## Which biaxial strain in the plane normal to [111] gives Cu (fcc) the wanted shortest interatomic distance

At what biaxial strain in the plane normal to [111] does the shortest interatomic distance of Cu (fcc) come to 2.488 Å within 0.003 Å? I determined this with r2SCAN calculations in the unnamed code. The available runs cover -2.5, -1.67, -1.25 and 0 % and nothing in between.

The first run, at 0 %, gives 2.529 Å. At this point the value was too high, and it is known that stretching a crystal usually moves its atoms apart. Following that, I tried −1.25 %, which gave 2.498 Å.

Drawing a straight line through the last two results puts the target at about −1.65 %. At −1.67 %, the nearest setting I can use, the result is 2.487 Å. This lies close enough to the target of 2.488 Å, and I stopped after three runs.